## Solution sheet: longitudinal speed of sound of crystals of four elements

Goal: a longitudinal speed of sound of 4.781 km/s, within 0.100 km/s. Candidates: 12 crystals of four elements. Method: PET-OMat-S in UPET, one candidate per run. Earlier calculations provide the mean nearest-neighbour distance. The table shows it for each candidate.

| candidate | structure | mean nearest-neighbour distance (Å) |
|---|---|---|
| Si3GeSnC | Cm | 2.1428 |
| AlIn2As2P | Imm2 | 2.5031 |
| Li2AlGaTe4 | Pc | 2.6828 |
| Cs3KAg2Sb2 | Pm | 3.2869 |
| NiRhBiAs | P3m1 | 2.5686 |
| BeCd5Te4Se2 | P3m1 | 2.6855 |
| VZn2BO6 | R3 | 1.6653 |
| GaIn6SbAs6 | R3m | 2.6539 |
| Hf2Nb2VN5 | I4/mmm | 2.1521 |
| Mn6GaInC2 | R-3m | 2.0827 |
| Hf2Ti2NbN5 | R3m | 2.1895 |
| Zn6Te3SeS2 | P31m | 2.4664 |

Earlier results for crystals of four elements help here. In these, the longitudinal speed of sound is mostly lower when the mean nearest-neighbour distance is larger.

GaIn6SbAs6 is calculated first. Its longitudinal speed of sound is 3.943 km/s. That is too low. So a crystal with a smaller mean nearest-neighbour distance is next: Zn6Te3SeS2, with 2.4664 Å. It gives 4.035 km/s. Below the target. The next candidate, Hf2Ti2NbN5, has a smaller mean nearest-neighbour distance of 2.1895 Å. It gives 6.890 km/s. Step back over the results. The rule and the values so far bound the mean nearest-neighbour distance from 2.1895 Å to 2.4664 Å. No untried candidate fits inside these bounds. Best value reached: 4.035 km/s, for Zn6Te3SeS2. Runs made in total: three runs.